**Screening crystals of three elements for a given effective hole mass**

The aim is to find which of 11 crystals of three elements has an effective hole mass of 0.514 mₑ, within 0.080 mₑ. The effective hole mass is calculated for one candidate at a time with r2SCAN in VASP. The geometries were taken from earlier relaxations with rev-vdW-DF2. For each candidate, the band gap is already known from earlier calculations and is shown in the table.

```
candidate  structure  band gap (eV)
GePbO2            Cm            1.7
Ge3SnI8         P3m1            1.9
MoTeSe          Pmmn            0.9
MgSn5O6         P4mm            0.8
ZrTi2S6        P-3m1            0.3
Sc4CdTe7       P-3m1            0.5
NaPO3            R3m            3.4
Sn8Se5S3          Cm            0.8
GeSn7O8           Cm            1.6
ZrPtS4          P2/m            0.8
Sn2SeS        Pmn2_1            0.8
```

Among crystals of three elements, a larger band gap has mostly gone together with a larger effective hole mass in earlier results, and the choice was made accordingly.

Starting with NaPO3, the calculated effective hole mass is 2.241 mₑ. The value is above the target, and Ge3SnI8, with a smaller band gap of 1.9 eV, is tried next. It gives 3.295 mₑ. This result for Ge3SnI8 does not follow the rule of thumb, as it is further from the target. Other factors besides band gap must matter. Since the value is too high, the next candidate should have a smaller band gap. ZrTi2S6 (0.3 eV) is chosen and gives 0.562 mₑ. The search ends here, as this crystal fits the target. In total, three runs were made.